### Choice of share of Pd replaced by Cu to reach a specified longitudinal speed of sound for Pd (fcc)

This section determines, by PBEsol calculations in VASP 6.6.1, the share of Pd replaced by Cu that brings the longitudinal speed of sound of Pd (fcc) to 4.909 km/s with a tolerance of 0.020 km/s. It should be borne in mind that the workflow permits runs at 0, 25, 75 and 100 % alone.

Run one is made at 0 % and gives 4.741 km/s. The first run was made at one end of the range of settings, and its value came out too low. Only settings on one side of it therefore remain, so 25 % was run next, giving 4.904 km/s. This is within tolerance of the target, so the search ends here.